Which of 14 crystals of four elements has a formation energy of −2.468 eV/atom, within 0.080 eV/atom? To answer this, I calculated the formation energy of one candidate after another with PBE in the unnamed plane-wave code. Earlier calculations provide the mean nearest-neighbour distance for each candidate, as listed in the following table.

| candidate | mean nearest-neighbour distance (Å) |
|---|---|
| YCd4PO4 (P4/mmm) | 2.344 |
| HfRuPb2O6 (C2/m) | 2.139 |
| TaV2MoO8 (Cm) | 1.897 |
| Al3Ga2InN6 (P1) | 1.930 |
| MgZnSi4O10 (Amm2) | 1.747 |
| GaB2Sb2As (P3m1) | 2.266 |
| ScGaInN3 (C2/m) | 2.195 |
| TaNbP2O10 (P4mm) | 1.611 |
| Sc2AsPO8 (I-4m2) | 1.722 |
| ZrAsPS6 (Pm) | 2.155 |
| Li2Mn3NiO8 (R-3m) | 1.929 |
| NaVH3O (P-1) | 1.855 |
| BaSrTa2O6 (Amm2) | 2.183 |
| Hf2FeCuO6 (R3) | 2.040 |

Among crystals of four elements, a larger mean nearest-neighbour distance has mostly gone with a higher formation energy in earlier results, and I chose candidates accordingly.

The formation energy of Al3Ga2InN6, the first candidate, is −0.790 eV/atom. Because this is too high, I picked Sc2AsPO8 next, with a smaller mean nearest-neighbour distance (1.722 Å). The calculation yields −2.544 eV/atom. That is within the tolerance of the target, and I stopped the search at this crystal.